At which biaxial strain in the (010) plane does the strain normal to the plane of NbW2Mo3 (Cmm2) reach 1.397 %, within 0.300 %? This is determined by calculations with PBE in VASP 6.6.1. No settings other than -3, -1.5, +1.5 and +3 % were considered in the calculations.

The first run, at −3 %, gives 2.654 %. The next run used +1.5 %, which gave −1.281 %. This setting was chosen on the side indicated by physics, since a crystal that is stretched in a plane usually gets thinner across it and the preceding value was too high. A linear estimate through the last two results gives about −1.6 %. The closest available setting, −1.5 %, is used next and yields 1.288 %. The deviation from the target is within the tolerance. The search was therefore closed.

The runs are summarized in the following table in the order in which they were made.

| strain (%) | normal strain (%) |
|---|---|
| −3 | 2.654 |
| 1.5 | −1.281 |
| −1.5 | 1.288 |